Biaxial strain in the (001) plane as a control parameter for the in-plane stress of CoWP (Pnma)

At which biaxial strain in the (001) plane does the in-plane stress of CoWP (Pnma) come to 9.2 GPa, within 1.0 GPa? This is determined from PBE calculations carried out in GPAW. Runs can be performed at -2.4, -1.2, +1.2 and +2.4 % and at no other settings.

At -1.2 %, the first calculation yields -5.7 GPa. The current value is too low. It is known that more stretching needs more tensile stress. The search therefore moves to +1.2 %, which yields 5.2 GPa. Linear estimation from the last two results places the target near +2.1 %. The closest setting available is +2.4 %, where the value is 9.8 GPa. With this result inside the tolerance, the search ends.

The runs described above are listed below in the order in which they were performed.

```
strain (%)  in-plane stress (GPa)
-1.2                         -5.7
1.2                           5.2
2.4                           9.8
```